Which pressure brings Mg2TiSiO6 (R3) to the wanted static permittivity?

The task is to find the pressure that brings the static permittivity of Mg2TiSiO6 (R3) to 14.1, within 0.1. Calculations with PBE in VASP 6.6.1 answer it. We restrict the search to 0, 3, 6 and 9 GPa, since the setup allows runs at these settings only.

The first run, at 9 GPa, gives 13.1. Because the first run starts at the end of the available range and falls short of the target, the search continues only on the remaining side. Setting 3 GPa follows and yields 14.1. The value is close enough to 14.1, so no further runs follow.